### Tuning the minimum direct gap of SiGeSn2O8 (Pmmm) by biaxial strain in the (001) plane

This search looks for the biaxial strain in the (001) plane at which the minimum direct gap of SiGeSn2O8 (Pmmm) hits 0.973 eV to within 0.020 eV, using PBEsol as implemented in VASP 6.6.1. The setup allows runs at -1, -0.5, 0, +0.5 and +1 % and at nothing in between.

We start at 0 % and get 1.058 eV. Above target. To learn which way the value moves, we run at -0.5 % as well and obtain 1.139 eV. From the last two runs, a straight line predicts the target at roughly +0.52 %. The nearest setting on offer is +0.5 %. It yields 0.977 eV. That is close enough to 0.973 eV to count, so the search ends after three runs.